The task is to tune the biaxial strain in the (001) plane for ZrTi5N6 (C2/m) until its volume per atom is 10.351 Å³, give or take 0.030 Å³. Each run is a PBE calculation in SIESTA. The setting is limited to a fixed set. It can take -2, -1, 0, +1 and +2 %, and nothing in between.

At 0 %, the first run gives 10.097 Å³. We try +1 % next, because the value is too low and stretching a crystal usually gives it more volume. The run gives 10.226 Å³. The linear estimate from the last two runs is about +2.0 %. We take +2 %, the closest available setting. The result is 10.355 Å³. The tolerance is met, and no further run is needed.

Below are all the runs from above. They appear in the order in which they were made.

```
strain (%),volume per atom (Å³)
0,10.097
1,10.226
2,10.355
```